At which strain along [11-20] under uniaxial stress does the density of GdNi5 (P6/mmm) reach 9.458 g/cm³, within 0.010 g/cm³? We answer this with PBEsol calculations in the unnamed code. Only the settings -3, -1.5, 0, +1.5 and +3 % are available for runs.

A first run at -3 % gives 9.630 g/cm³. The value is too high. Since stretching a crystal usually lowers its density, the next setting to try is 0 %, which gives 9.517 g/cm³. A straight line through the last two runs reaches the target at about +1.6 %. The nearest available setting is +1.5 %, which gives 9.459 g/cm³. That is close enough to 9.458 g/cm³, so we stop.

The following table summarises each run in the order of calculation.

```json
[
  {"strain (%)": -3, "density (g/cm³)": 9.630},
  {"strain (%)": 0, "density (g/cm³)": 9.517},
  {"strain (%)": 1.5, "density (g/cm³)": 9.459}
]
```